Search over pressure for a chosen volume per atom of WC (WC type)

Question: at which pressure does the volume per atom of WC (WC type) reach 10.222 Å³, within 0.020 Å³? Answered with PBEsol calculations in VASP. Calculations can be done at 0, 4, 8 and 12 GPa only.

Run 1 at 0 GPa yields 10.275 Å³. So far the result is too high. Because pressure lowers the volume per atom, the search moves to 8 GPa. The result there is 10.089 Å³.

A straight line through the last two runs reaches the target at about 2.3 GPa. Nearest available setting: 4 GPa, giving 10.180 Å³. The target of 10.222 Å³ falls between the results of two adjacent settings, 0 GPa and 4 GPa. Both miss the tolerance, so the search stops without a match. The best available is 4 GPa at 10.180 Å³. A linear estimate places the target at about 2.2 GPa.

The full set of runs follows, in order of execution.

\begin{tabular}{lr}
\hline
pressure (GPa) & volume per atom (Å³) \\
\hline
0 & 10.275 \\
8 & 10.089 \\
4 & 10.180 \\
\hline
\end{tabular}